We want the pressure that brings the lattice parameter c of Ga4InAs5 (R3m) to 48.2949 Å, to within 0.0800 Å. Calculations with PBEsol in the unnamed code are used to find it. Calculations are available only at the following settings: 0, 2, 4 and 8 GPa.

At 0 GPa, the first calculation gives 49.8645 Å. So far the result is too high, and pressure usually shortens the lattice parameters. The search therefore moves to 2 GPa, on the side that corrects this, and obtains 49.4000 Å. Fitting a straight line to the last two runs places the target at about 6.8 GPa. We take 8 GPa, the nearest available setting, which yields 48.3376 Å. That is close enough to 48.2949 Å to fall within the tolerance, and the search stops after three runs.